A crystal with a maximum zone-centre phonon frequency without LO shift of 838.5 cm⁻¹, within 30.0 cm⁻¹, was searched for among 10 crystals of two elements. To this end, the maximum zone-centre phonon frequency without LO shift was computed with SIESTA, using AM05, for one candidate at a time.

For each candidate, the volume per atom obtained in earlier calculations is summarized in the table below.

| candidate | structure | volume per atom (Å³) |
|---|---|---|
| SiO2 | rutile | 7.90 |
| SrBr2 | rutile | 39.48 |
| AlSb | Pa-3 | 26.82 |
| AlAs | wurtzite | 23.33 |
| SiC | wurtzite | 10.47 |
| CdS | rock salt | 19.85 |
| AlCo | CsCl type | 11.29 |
| InAs | wurtzite | 28.87 |
| GaAs | wurtzite | 23.20 |
| Si3Sn | R3m | 23.68 |

For crystals of two elements, earlier results indicate that the maximum zone-centre phonon frequency without LO shift is mostly lower when the volume per atom is larger. This relation was applied in selecting the candidates.

1. The calculation for AlCo, chosen as the first candidate, yielded 350.1 cm⁻¹.
2. This result is too low, so a crystal with a smaller volume per atom was chosen next: SiO2, whose volume per atom is 7.90 Å³. It gave 927.5 cm⁻¹.
3. According to a linear estimate, the target corresponded to a volume per atom of about 8.42 Å³. The next candidate was SiC (10.47 Å³), which gave 833.3 cm⁻¹.

Since this result lies within the tolerance, the search was concluded with this crystal.